We look for the pressure that brings the Fermi velocity of Rh (fcc) to 6.33 ×10⁵ m/s, to within 0.02 ×10⁵ m/s, with PBEsol calculations run in VASP 6.6.1. Runs can be done only at 0, 3, 6 and 12 GPa.

The first run, at 0 GPa, gives 6.24 ×10⁵ m/s. Since the first run, at an extreme setting, came out too low, the search can only move in one direction. 6 GPa is next and yields 6.41 ×10⁵ m/s. From a straight line through the last two points, the target lies at about 3.2 GPa. At 3 GPa, the nearest available setting, the run gives 6.33 ×10⁵ m/s. That meets the target 6.33 ×10⁵ m/s within the tolerance. Search complete after three runs.